# Matching a desired mean nearest-neighbour distance across crystals that contain antimony

Calculations with UPET 0.3.1 at the PET-MAD-S 1.6 level were carried out candidate by candidate to find which of 12 crystals that contain antimony has a mean nearest-neighbour distance of 2.5833 Å within 0.0300 Å. The previously known mean atomic masses of the candidates are collected in the following table.

| candidate | mean atomic mass (u) |
|---|---|
| Al4SbAs2P (R3m) | 51 |
| Ga2SbAs (Pmn2_1) | 84 |
| Ta3Sb (Pm-3n) | 166 |
| PtSb2 (P-3m1) | 146 |
| Ni2Pd7Sn2Sb (P-3m1) | 102 |
| AlIn3Sb2P2 (Amm2) | 85 |
| Ga2B3SbN6 (P3m1) | 31 |
| Pb2BiSbS6 (C2/m) | 94 |
| B4SbAsP2 (Pmm2) | 38 |
| Al2InSb3 (Imm2) | 89 |
| Cu2AgSbS4 (I-42m) | 61 |
| GaInB2Sb2P2 (P3m1) | 64 |

Among crystals that contain antimony, a higher mean atomic mass has mostly gone with a larger mean nearest-neighbour distance in earlier results, and the choice of candidates is guided by this.

1. The first candidate is Ni2Pd7Sn2Sb, with a calculated mean nearest-neighbour distance of 2.6810 Å.
2. The value lies above the target, and the next candidate, Al2InSb3, has a lower mean atomic mass of 89 u. It yields 2.6912 Å.
3. The result for Al2InSb3 runs counter to the rule of thumb and lies further from the target, so the mean atomic mass does not settle the matter by itself. With the result above the target, we turned to Ga2SbAs, whose mean atomic mass of 84 u is lower, and found 2.5028 Å.
4. Since the result falls short of the target, we moved to a higher mean atomic mass and calculated AlIn3Sb2P2 (85 u), obtaining 2.5689 Å.

Since this lies within the tolerance, this crystal is the one that was looked for, and four runs were needed in all.